### Search among crystals of space group Amm2 for a given minimum direct gap

Goal: which of 10 crystals of space group Amm2 has a minimum direct gap of 1.20 eV, within 0.08 eV? Minimum direct gap calculated one candidate at a time, with PBE in Quantum ESPRESSO.

Known from earlier runs: the formation energy of each candidate. See the table.

| candidate | formation energy (eV/atom) |
|---|---|
| CsPbBr3 | −1.42 |
| AlGa3AsP3 | −0.44 |
| KScSn2O6 | −1.87 |
| KLiH2O2 | −1.26 |
| CsPbF3 | −2.53 |
| Ca2HfSnO6 | −2.69 |
| Ca2TiSnO6 | −2.60 |
| TaAlPb2O6 | −2.17 |
| AlGa3Sb2P2 | −0.25 |
| Ca2ZrSnO6 | −2.64 |

We pick using a trend seen before in crystals of space group Amm2. Those with a higher formation energy mostly have a smaller minimum direct gap. The trend is not assumed beyond crystals of space group Amm2.

Began with Ca2ZrSnO6, which gives 3.12 eV. The value is too high. With a higher formation energy of −1.26 eV/atom, KLiH2O2 is next and gives 3.11 eV. Too high. Next comes AlGa3Sb2P2, whose formation energy is higher at −0.25 eV/atom. Its result is 0.15 eV. Linear estimate: formation energy near −0.61 eV/atom. Nearest remaining candidate is AlGa3AsP3, at −0.44 eV/atom. Got 1.24 eV. This is the one. We stop here.